**Sc2AlGaInN5 (Cm): finding the biaxial strain in the (001) plane that gives the wanted volume per atom**

This entry records a search over biaxial strain in the (001) plane for Sc2AlGaInN5 (Cm). The target is a volume per atom of 11.21 Å³, within 0.03 Å³, and each run is a SevenNet-0 calculation in SevenNet 0.13.0. The available runs cover -1.5, 0, +1.5 and +3 % and nothing in between.

Starting at +3 %, I obtain 11.41 Å³.

With the value too high, I used what is known from physics: stretching a crystal usually gives it more volume. That pointed me to +1.5 %, and the run gave 11.22 Å³. That is close enough, so no further runs were needed.